# Finding the right elastic constant C12 among crystals that contain cadmium

Looking for an elastic constant C12 of 17 GPa within 1 GPa among 8 crystals that contain cadmium, calculating one candidate at a time with rev-vdW-DF2 in CP2K.

The table below gives the volume per atom of each candidate, taken from earlier calculations.

| candidate | structure | volume per atom (Å³) |
|---|---|---|
| CdHgS2 | P3m1 | 26.3 |
| CdI2 | R-3m | 37.3 |
| CdBr2 | R-3m | 29.7 |
| TaCdSe2 | P-6m2 | 23.7 |
| CdCl2 | R-3m | 25.4 |
| ZnCd3Se3S | R3m | 27.0 |
| YCd3 | Fm-3m | 22.9 |
| ScCd | CsCl type | 21.8 |

Among crystals that contain cadmium, a larger volume per atom mostly goes with a lower elastic constant C12 in earlier results. We use that to guide the choice.

1. First candidate: YCd3, with an elastic constant C12 of 52 GPa.
2. Too high, so we chose CdBr2, with a larger volume per atom of 29.7 Å³. It gives 18 GPa.

This one fits 17 GPa within the tolerance, so the search ends here after two runs.